To see where the density of Ga6AsP5 (P3m1) comes to 4.136 g/cm³ within 0.010 g/cm³, I varied the biaxial strain in the (0001) plane and calculated each case with PBE in Quantum ESPRESSO 7.5. Any run I do has to be at one of -1, 0, +1 and +2 %, as no other settings are possible.

My first run, at 0 %, gave 4.199 g/cm³. The value so far was too high. Since stretching a crystal usually lowers its density, I knew which side to go to, and the next run at +2 % gave 4.063 g/cm³. A straight line through the last two runs reaches the target at about +0.9 %. The nearest setting I could use was +1 %, and it gave 4.130 g/cm³. Close enough to the target, so I stopped here.

Here is the full list of runs, in the order I ran them.

```
strain (%)	density (g/cm³)
0	4.199
2	4.063
1	4.130
```